This search concerned the biaxial strain in the (001) plane needed for SrO2 (Cmcm) to reach a band gap of 2.51 eV, within 0.01 eV. The band gap was calculated with OFR2, using VASP 6.6.1. The calculations were restricted to the settings -1, 0, +1 and +2 %, and no other values were accessible.

The first run, at 0 %, gave 2.47 eV.
Too low a value had been obtained, and with only one run the direction was unclear. At -1 %, the second run gave 2.51 eV.
That value was close enough to 2.51 eV, and no further runs were made. In total the search took two runs.